This search uses PBE+D3(BJ) in the unnamed code to calculate the minimum direct gap of 12 crystals that contain chlorine, one at a time, until one comes to 5.3 eV within 0.2 eV.

The table below shows each candidate's formation energy, as found in earlier calculations.

| candidate | formation energy (eV/atom) |
|---|---|
| MgCl2 (R-3m) | -2.0136 |
| GaCuCl4 (P2/m) | -0.8857 |
| Sb2PI2Cl (Pmc2_1) | -0.3997 |
| Sb2Br3Cl3 (Pm) | -0.8451 |
| ZrCl4 (C2/c) | -1.9354 |
| Ca2BrCl3 (P3m1) | -2.4858 |
| Ti2BrN2Cl (Pmm2) | -1.5609 |
| CdHgCl4 (C2/m) | -0.9489 |
| LiBiBr2Cl2 (Cmmm) | -1.2868 |
| ScNbCl8 (P2) | -1.6771 |
| Au2BrCl (I4_1md) | -0.1823 |
| Cd2BrCl3 (P3m1) | -1.1722 |

Among crystals that contain chlorine, a higher formation energy has mostly gone with a smaller minimum direct gap in earlier results. That is used here to pick candidates. First up is Sb2Br3Cl3, which gives 2.9 eV. The result is below the target. Moving to a lower formation energy, we try ZrCl4 (-1.9354 eV/atom), which gives 3.5 eV. Below target. Next is Ca2BrCl3, chosen for its lower formation energy (-2.4858 eV/atom), and it gives 5.3 eV. That is a match, which ends the search after three runs.